The question is which shear strain between [110] and [001] brings the maximum zone-centre phonon frequency without LO shift of Ba2YNbO6 (Fm-3m) to 787.86 cm⁻¹, within 0.10 cm⁻¹. Calculations with PET-OMAD-S in UPET answer it. The available settings are 0, +1.8, +3.6 and +5.4 %. No others can be run.

At 0 %, the first result is 788.33 cm⁻¹.
The first setting lay at the edge of the range. The resulting value was too high. The search could only continue in one direction. It continued with +3.6 %. The value there is 787.60 cm⁻¹.
A straight line through the last two runs reaches the target near +2.3 %. The nearest available setting is +1.8 %. It gives 787.86 cm⁻¹.
This matches the target within the tolerance. The search ends here.

For reference, each run from the steps above is listed here in sequence.

| strain (%) | max. phonon at Γ, no LO shift (cm⁻¹) |
|---|---|
| 0 | 788.33 |
| 3.6 | 787.60 |
| 1.8 | 787.86 |